## Tuning the pressure to reach a chosen minimum direct gap for Li2AlAgN2 (Pmn2_1)

The exercise asked at which pressure the minimum direct gap of Li2AlAgN2 (Pmn2_1) reached 1.97 eV, within 0.01 eV. Calculations with PBE0@PBE in GPAW were used to answer it. The structures used here had first been relaxed with a different method, PBE. Only 0, 3, 6 and 12 GPa were open to calculation, so the answer had to be chosen from among these values.

The first run, at 0 GPa, gave 2.17 eV. With the first run at the end of the available range and its result too high, every remaining candidate lay on one side. We took 6 GPa next and obtained 2.06 eV. Drawing a straight line through the last two results, we estimated the target at about 10.9 GPa. We ran at 12 GPa, the nearest available setting, and obtained 1.97 eV. This fell within the tolerance, so the search was complete after three runs.